At which share of Ga replaced by Al does the lattice parameter b of Ga3InO6 (Cm) reach 3.1532 Å, within 0.0050 Å? We answer this with PBE calculations in VASP 6.6.1. Keep in mind that runs can be done at 0, 16.7, 66.7, 83.3 and 100 % and nowhere in between.

The search begins at 100 %, which gives 3.0701 Å. The first result, taken at an end of the range, was too low. That leaves settings on one side only, so we go on with 83.3 %, which yields 3.0930 Å.

Draw a straight line through the last two results: it hits the target near 39 %. The nearest setting we can use is 16.7 %, and it gives 3.1562 Å. The result is within the tolerance, so no more runs are needed. The search took three runs.